### Which biaxial strain in the (0001) plane gives the wanted density for MgGeN2 (P3m1)

The density of MgGeN2 (P3m1) should come to 4.23 g/cm³, within 0.02 g/cm³. I searched for the biaxial strain in the (0001) plane that does this, using PBEsol in VASP 6.6.1. The calculations can only be done at -3, -1.5, 0, +1.5 and +3 %, so those are the values to pick from.

The first run, at 0 %, gave 4.33 g/cm³. We are too high at this point. It is known that stretching a crystal usually lowers its density. That points to +3 %, which gives 4.15 g/cm³. A linear estimate from the last two runs puts the target near +1.7 %. I used +1.5 %, the closest setting available. The result was 4.24 g/cm³. This lies within the tolerance of the target. The search took three runs.